The aim is to find, among 10 films that contain tellurium, one with an ionisation energy of 5.43 eV, within 0.03 eV. We calculate the ionisation energy for one candidate at a time with optB86b-vdW in VASP 6.6.1. These calculations start from structures that were relaxed with PBEsol beforehand. The table below lists the band gap of each candidate, as found in earlier calculations.

```
candidate,crystal structure,film,band gap (eV)
LiGaTe2(11-20),R3m,8.7 Å,1.0
GeSnTe2(010),Cm,8.6 Å,0.4
Hg2Pb3Te5(11-20),–,"11 Å, Hg at the surface",0.2
Pb5TeSe4(100),C2/m,18.9 Å,0.5
CdPbTe2(11-20),R-3m,4.4 Å,1.0
InCuTe2(110),I-42d,8.7 Å,0.8
MnTe(11-20),wurtzite,4.4 Å,0.3
Ge2TeS(11-20),R3m,8.0 Å,0.7
GeTe(11-20),R3m,22.9 Å,0.4
HgCdTe2(11-20),P3m1,4.6 Å,1.8
```

For films that contain tellurium, earlier results point to a rule: a larger band gap usually means a higher ionisation energy. That guides the choice of candidates.

1. Starting with Hg2Pb3Te5(11-20), we get 4.97 eV.
2. Too low. We move to a larger band gap and try LiGaTe2(11-20) (1.0 eV), which gives 5.38 eV.
3. That is too low, so next comes a crystal with a larger band gap: HgCdTe2(11-20), at 1.8 eV. It gives 5.44 eV.

This crystal is the one we were after, and the search ends.